# Screening crystals that contain vanadium by density

Using MACE-MPA-0 in MACE 0.3.16, we calculate the density of 13 crystals that contain vanadium one at a time until one comes to 6.061 g/cm³, within 0.300 g/cm³.

The mean atomic mass of each candidate is already known and is listed below.

| candidate | structure | mean atomic mass (u) |
|---|---|---|
| VW2N3 | Immm | 76.8 |
| Hf3VN4 | Pmmm | 80.3 |
| Ti2VW3N6 | Imm2 | 65.2 |
| HfNb2V3N6 | P3m1 | 50.1 |
| HfVO4 | P-4m2 | 48.9 |
| VGaO4 | Cmmm | 30.8 |
| VSi2B | R3m | 29.5 |
| Ta4NbV3C4 | Pm | 84.8 |
| ZrVSi2 | Pmc2_1 | 49.6 |
| Sc6VTe2 | P-62m | 64.0 |
| V3WSi8 | Immm | 46.8 |
| V3Co | Pm-3n | 52.9 |
| Li2TaVO6 | P4/m | 34.2 |

Earlier results for crystals that contain vanadium show that those with a higher mean atomic mass mostly have a higher density, and we use this to guide the choice.

Starting with Ti2VW3N6, we get 11.279 g/cm³. To bring the result down, we choose Li2TaVO6, whose mean atomic mass is lower at 34.2 u. The calculation gives 5.222 g/cm³. That is too low, so next comes a crystal with a higher mean atomic mass: V3WSi8, whose mean atomic mass is 46.8 u. It gives 5.997 g/cm³. So this is the crystal in question, and no further candidates need to be checked.